Which of the crystals of four elements has the wanted maximum zone-centre phonon frequency without LO shift

This record follows a search through 8 crystals of four elements for a maximum zone-centre phonon frequency without LO shift of 240.8 cm⁻¹, within 20.0 cm⁻¹. Each candidate is calculated in turn with PET-OMat-S, using UPET.

The bulk modulus of each candidate is known from earlier calculations and is listed below.

\begin{tabular}{lr}
\hline
candidate & bulk modulus (GPa) \\
\hline
NbCr2MoN2 (P4mm) & 291.4 \\
AlGa2In2N5 (R3m) & 145.4 \\
NiPdRu2Si8 (P2/m) & 150.0 \\
TiTaPb2O6 (Pmm2) & 150.2 \\
Li2IrMoO6 (R3) & 153.3 \\
Cd2Co3Ni3N2 (P4mm) & 182.8 \\
CuGe2Te2Se (Imm2) & 30.0 \\
GaInSbP (R3m) & 50.1 \\
\hline
\end{tabular}

The choice is guided by what earlier results show for crystals of four elements: where the bulk modulus is higher, the maximum zone-centre phonon frequency without LO shift is mostly higher as well.

The first candidate is Cd2Co3Ni3N2, whose maximum zone-centre phonon frequency without LO shift comes out at 581.1 cm⁻¹. Since the result exceeds the target, the next choice is GaInSbP, whose bulk modulus of 50.1 GPa is lower. It yields 314.7 cm⁻¹. The value is too high, which points to a lower bulk modulus. The next choice, CuGe2Te2Se at 30.0 GPa, yields 219.6 cm⁻¹. The search ends here without a match. Judging by the results so far and the rule that guided the search, the crystal we are looking for should have a bulk modulus between 30.0 GPa and 50.1 GPa, but none of the candidates not yet computed falls in that range. The closest result came from CuGe2Te2Se, at 219.6 cm⁻¹.